At which pressure the volume per atom of Mn3Fe3GeSn (P-6m2) reaches 12.153 Å³, within 0.030 Å³, is determined below by a series of PBEsol calculations in VASP. The available runs are restricted to the settings 0, 2.5, 5 and 10 GPa.

The initial run is made at 10 GPa and gives 11.722 Å³.

It is known that pressure lowers the volume per atom. With the present value too low, the appropriate next setting is 2.5 GPa, and it gives 12.143 Å³. The value is within the tolerance of the target, so the search stops here, after two runs in total.